# Search over biaxial strain in the (0001) plane for a set band gap in Sb2S3 (R-3m)

This brief seeks the biaxial strain in the (0001) plane that brings the band gap of Sb2S3 (R-3m) to 0.610 eV within 0.006 eV, using HSE06 in VASP. Before the calculations, the structures were relaxed using PBE+D3(BJ). Only the following settings can be calculated: -2.4, -1.2, 0, +1.2 and +2.4 %.

The first run, at 0 %, gives 0.555 eV. Too low, but a single run cannot show which way to go. A second run at +2.4 % gives 0.491 eV. The straight line through the two most recent runs meets the target at about −2.1 %. At −2.4 %, the nearest setting, the result is 0.612 eV. That meets the target of 0.610 eV within the tolerance, and the search stops after three runs.